**HfRhGe (P-62m): solving for the biaxial strain in the (0001) plane that yields a given mean nearest-neighbour distance**

The question here is at which biaxial strain in the (0001) plane the mean nearest-neighbour distance of HfRhGe (P-62m) reaches 2.607 Å, within 0.001 Å. We answer it with PBEsol calculations in VASP. The set of settings that can be run is fixed to 0, +0.75, +1.5 and +2.25 %.

At 0 %, the first calculation comes out at 2.593 Å.

The result so far is too low. Since stretching a crystal usually moves its atoms apart, the next run moves to +0.75 %, which gives 2.601 Å.

From the last two runs, a linear estimate lands at about +1.31 %. The closest setting we have is +1.5 %. There the value is 2.604 Å.

A straight line through the last two runs reaches the target at about +2.25 %. The nearest available setting is +2.25 %, which gives 2.607 Å.

Since the value is within the tolerance, the workflow stops at this point.